Using LDA in VASP, we search for the strain along [010] under uniaxial stress that gives HfSi2N4 (Pm) a band gap of 2.190 eV, within a tolerance of 0.010 eV. In this set of calculations, runs are possible at -3, -2, -1 and 0 % and nowhere in between.

A first run at 0 % comes out at 2.381 eV. We started at the edge of the range and landed too high. From here the search can only go one way, so we try -2 %. This gives 2.188 eV. This is within the tolerance, and no further runs are needed.